The aim is to identify which of 12 crystals that contain lanthanum has a formation energy of -1.04 eV/atom, within 0.10 eV/atom. The formation energy is calculated for one candidate at a time, using SevenNet-l3i5 in SevenNet 0.13.0.

The mean nearest-neighbour distance of each candidate is known from earlier calculations and is listed below.

```
candidate          structure  mean nearest-neighbour distance (Å)
LaZn               CsCl type                               3.2564
LaZn3Si2              P6/mmm                               2.7063
La2BeAs2Te             P-6m2                               2.5863
BaLiLaTeO6             F-43m                               2.1427
LaScTaNbO8                P1                               1.9785
LaTaPb2O6               Pmm2                               2.1007
LaCo2P2               I4/mmm                               2.3995
LaLuIn2O6              I-42m                               2.1771
LaCuO3      cubic perovskite                               2.0968
CsLaNb2O7             P4/mmm                               2.1428
La2YAlO6                  Pm                               2.0531
KLaSn2O6              P4/mmm                               2.2082
```

Among crystals that contain lanthanum, a larger mean nearest-neighbour distance has mostly been found together with a higher formation energy in earlier results, and the search is directed accordingly.

1. The first calculation is carried out for LaScTaNbO8 and yields a formation energy of -3.07 eV/atom.
2. The value lies below the target. The search therefore moves to LaZn3Si2, whose mean nearest-neighbour distance of 2.7063 Å is larger, and obtains -0.22 eV/atom.
3. From the last two results, a linear estimate indicates a mean nearest-neighbour distance of approximately 2.4969 Å. The next candidate is therefore La2BeAs2Te (2.5863 Å), with the result -0.95 eV/atom.

This is the crystal that was sought, and the search concludes here.